**Finding the share of Be replaced by Mn at which BeSe (zinc blende) reaches a target longitudinal speed of sound**

At which share of Be replaced by Mn does the longitudinal speed of sound of BeSe (zinc blende) come to 6.094 km/s, within 0.090 km/s? Calculations with r2SCAN, run in VASP 6.6.1, are used to settle this. Calculations are limited to a fixed set of settings, namely 0, 25, 50, 75 and 100 %.

At 25 %, the starting point, the result is 5.354 km/s. The value lies below the target. Since one run alone does not reveal the direction, a second run is made at 75 %, which gives 4.609 km/s. The last step moved the value the wrong way, so the next run is at 0 %, on the other side, and gives 6.057 km/s. With this, the target of 6.094 km/s is met within the tolerance, and no further runs are needed.